We want to find, among 12 single layers, one with an ionisation energy of 9.20 eV (within 0.20 eV). Each candidate is calculated in turn using HSE06@PBE in GPAW 26.7.0. Before these calculations, the structures had been relaxed with a different method, r2SCAN. From earlier calculations, the band gap of each candidate is already known:

| candidate | band gap (eV) |
|---|---|
| MgI2 | 4.63 |
| SnO2 | 4.39 |
| W2MoTe4Se2 | 1.55 |
| PdS2 | 2.06 |
| InCl3 | 5.32 |
| WO2 | 2.17 |
| PbSe | 1.82 |
| NbS2Cl2 | 2.64 |
| PbBr2 | 3.54 |
| NbS2I2 | 2.37 |
| Bi2Sb2TeSe5 | 1.07 |
| NbS2Br2 | 2.56 |

Among single layers, the earlier results show a trend: a larger band gap mostly comes with a higher ionisation energy. This tells us where to look. First up is NbS2Br2, and its ionisation energy is 5.98 eV. The value is below the target. A crystal with a larger band gap is needed, so I took InCl3 (band gap of 5.32 eV), and it gives 9.17 eV. This crystal matches the target within tolerance, which ends the search.